## A target formation energy among crystals of space group P2/m that contain nitrogen

We search 12 crystals of space group P2/m that contain nitrogen for a formation energy of −0.5575 eV/atom, within 0.0600 eV/atom. Candidates are calculated one by one with PET-OMat-S in UPET 0.3.1. We already know the mean nearest-neighbour distances from earlier calculations. They are:

<table>
<tr><th>candidate</th><th>mean nearest-neighbour distance (Å)</th></tr>
<tr><td>Sc2AlGa3N6</td><td>2.131</td></tr>
<tr><td>Zr2TiN3</td><td>2.211</td></tr>
<tr><td>GaAlN2</td><td>1.756</td></tr>
<tr><td>ScAl2In3N6</td><td>2.191</td></tr>
<tr><td>ZrHfCr2N4</td><td>2.151</td></tr>
<tr><td>Zr2HfTiN4</td><td>2.219</td></tr>
<tr><td>HfNb2MoN4</td><td>2.233</td></tr>
<tr><td>ZrHf2MoN4</td><td>2.230</td></tr>
<tr><td>NbRuN2</td><td>2.122</td></tr>
<tr><td>Sc2AlIn3N6</td><td>2.219</td></tr>
<tr><td>TiNb2MoN4</td><td>2.195</td></tr>
<tr><td>ZrNb2MoN4</td><td>2.228</td></tr>
</table>

In crystals of space group P2/m that contain nitrogen, a larger mean nearest-neighbour distance tends to come with a lower formation energy. Earlier results show this, and it steers the next pick. Starting with ScAl2In3N6, we obtain −0.4492 eV/atom. This lies above the target. We move to a larger mean nearest-neighbour distance and pick Zr2HfTiN4 (2.219 Å). It gives −1.7773 eV/atom. That is too low. So we take a crystal with a smaller mean nearest-neighbour distance: TiNb2MoN4, at 2.195 Å. It gives −0.9557 eV/atom. This search found nothing. The target was −0.5575 eV/atom. Read with the search rule, the results so far put the mean nearest-neighbour distance of the wanted crystal between 2.191 Å and 2.195 Å. No remaining candidate has a mean nearest-neighbour distance in that range. The nearest result was −0.4492 eV/atom, for ScAl2In3N6.